The question was at which biaxial strain in the (0001) plane the volume per atom of AlN (wurtzite) came to 10.699 Å³, within 0.030 Å³. This was answered by PBE+D3(BJ) calculations in VASP. Only the settings -2, -1, 0, +1 and +2 % were available for runs.

A first calculation at 0 % gave 10.408 Å³.

The value so far was too low. Since stretching a crystal usually gives it more volume, the next run used +1 %, on the side this pointed to, and gave 10.554 Å³.

A straight line through the last two runs reached the target at about +2.0 %. The nearest available setting was +2 %, which gave 10.695 Å³.

The result lay within the tolerance, so the search stopped there.